**Searching crystals of space group Immm that contain oxygen for a target band gap**

Goal: find, among 11 crystals of space group Immm that contain oxygen, a crystal whose band gap is 2.3 eV within 0.1 eV. Calculations use r2SCAN in GPAW, one candidate at a time. Previous calculations give these mean nearest-neighbour distances for the candidates.

```
candidate	mean nearest-neighbour distance (Å)
Si2GeSnO8	1.82
HfTi3O8	1.97
Zr3SiO8	1.92
CsO	2.23
SiPb3O8	1.94
HfTi2SiO8	1.88
GeSn3O8	1.96
Zr2HfSiO8	1.92
TiSi2GeO8	1.82
Sr2CuO3	2.14
HfSi2GeO8	1.83
```

Earlier results for crystals of space group Immm that contain oxygen show that those with a larger mean nearest-neighbour distance mostly have a smaller band gap. This guides the choice among the candidates.

Sr2CuO3 is calculated first and gives 0.0 eV. Too low. Next is HfTi2SiO8, which has a smaller mean nearest-neighbour distance (1.88 Å), giving 2.3 eV. This is the crystal we were looking for, so the search stops here.